To find which of 15 crystals of three elements reaches a maximum zone-centre phonon frequency without LO shift of 424.9 cm⁻¹ within 30.0 cm⁻¹, calculations with PET-MAD-S 1.6 in UPET are made candidate by candidate. Earlier calculations provide the volume per atom for every candidate, as collected in the following table.

| candidate | structure | volume per atom (Å³) |
|---|---|---|
| SiSn2Pb | P3m1 | 32.645 |
| CsRbH2 | R-3m | 29.294 |
| CuSbS2 | P3m1 | 20.519 |
| ZrSi4C5 | I-4 | 11.373 |
| Ti5W3C4 | R3m | 12.735 |
| NaZnP | P6_3mc | 21.866 |
| Zr2SiPb | Pmn2_1 | 21.293 |
| TaNbC2 | Imm2 | 11.640 |
| InBN2 | R3m | 10.543 |
| SiSnAs2 | I-42d | 24.441 |
| SiGe5N8 | I-4 | 10.928 |
| WMoSi4 | Cmme | 13.304 |
| Sc7InN8 | Cmmm | 11.437 |
| K2AgAs | P6_3/mmc | 28.911 |
| LaPd2Ge2 | I4/mmm | 19.273 |

For crystals of three elements, earlier results indicate that the maximum zone-centre phonon frequency without LO shift is mostly lower where the volume per atom is larger. The search uses this as a guide.

For CuSbS2, the first candidate, the result is 325.6 cm⁻¹. Too low a result calls for a smaller volume per atom, and LaPd2Ge2, with 19.273 Å³, gives 208.3 cm⁻¹. Against expectation, LaPd2Ge2 led away from the target, so factors besides the volume per atom matter. The search continues nonetheless. Since the result is too low, the next candidate has a smaller volume per atom. This is WMoSi4, at 13.304 Å³, and it gives 442.2 cm⁻¹. The crystal thus meets the target within the tolerance, and the search ended.